We want to find the pressure at which Rh (fcc) has an entropy at 298 K of 29.89 J/(K·mol of atoms), give or take 0.20 J/(K·mol of atoms). To do so, we run calculations with PBEsol in VASP. Only the following settings can be computed: 0, 5, 10, 15 and 20 GPa.

The first run, at 0 GPa, gives 30.84 J/(K·mol of atoms). The first run already used a setting at one end of the available range, and its result came out too high. That leaves only settings on one side to try, so the next run uses 5 GPa. It gives 29.95 J/(K·mol of atoms). With this, the target of 29.89 J/(K·mol of atoms) is met within the tolerance, and no further runs are needed.